Finding a formation energy match among crystals of space group R-3

Goal: among 9 crystals of space group R-3, find one with a formation energy of -0.207 eV/atom, within 0.050 eV/atom. Formation energy is calculated one candidate at a time with PBEsol in GPAW 26.7.0.

Known mean atomic mass for each candidate:

| candidate | mean atomic mass (u) |
|---|---|
| In6WO12 | 56 |
| PdSnBr6 | 88 |
| ZnGeO3 | 37 |
| Pd4PtRuBi6 | 165 |
| Li3SbSe3 | 54 |
| BaNi2As2O8 | 41 |
| Ta3Se8 | 107 |
| NiMo6S8 | 59 |
| Ba2TaBiO6 | 76 |

Earlier results for crystals of space group R-3 show that a higher mean atomic mass mostly comes with a higher formation energy. This guides the choice of candidate. The first crystal calculated is Li3SbSe3, with a formation energy of -0.842 eV/atom. The result is below target, so Ba2TaBiO6, with a higher mean atomic mass of 76 u, is next. It gives -2.589 eV/atom. The result for Ba2TaBiO6 moved away from the target, against the rule of thumb. Mean atomic mass is not all that counts. Result too low. Next candidate Pd4PtRuBi6, mean atomic mass 165 u, higher than before. Result -0.204 eV/atom. That matches the target of -0.207 eV/atom, so this crystal is the answer. Search closed after three runs.